This part looks for the thickness of a film with (11-20) faces that gives GeTe (R3m) a surface energy of 0.25 J/m², within 0.01 J/m². All runs use PET-OMat-S in UPET 0.3.1. The workflow supports runs at 4.2, 8.4, 12.7 and 16.9 Å and at no other settings.

To begin with, we calculate at 4.2 Å and get 0.19 J/m².

A first run at the outermost setting gave a value that was too low. The only way to go from there is toward the other end, so we tried 12.7 Å next and got 0.25 J/m². That falls within the tolerance, which finishes the search after two runs.